At which pressure does the mean nearest-neighbour distance of Si4Ge3Pb2C3 (P3m1) reach 2.162 Å, within 0.001 Å? Calculations with optB88-vdW in CP2K 2026.2 answer this. Only the values 0, 0.5, 1 and 1.5 GPa can be sampled in the calculations.

At 0 GPa, the first run gives 2.165 Å.

The value so far is too high. We know that pressure usually brings the atoms closer together. The next run therefore used 0.5 GPa. It gave 2.162 Å. The result is within the tolerance, so the search stops. In total we made two runs.